The aim was to find the share of W replaced by Mo at which the mean nearest-neighbour distance of WC (WC type) came to 2.1953 Å, within 0.0007 Å. The runs used PET-MAD-S 1.6 in UPET 0.3.1. Only a fixed set of settings was available for the simulations: 0, 33.3, 66.7 and 100 %.

The search began at 0 %, which gave 2.2086 Å.
An extreme setting opened the search and produced a value above the target. The next step therefore went the only way left, to 66.7 %, where the result was 2.1967 Å.
That step went the right way but not far enough, so the next run was at 100 %, further on. It gave 2.1950 Å.
This matched 2.1953 Å closely enough, and the search was complete.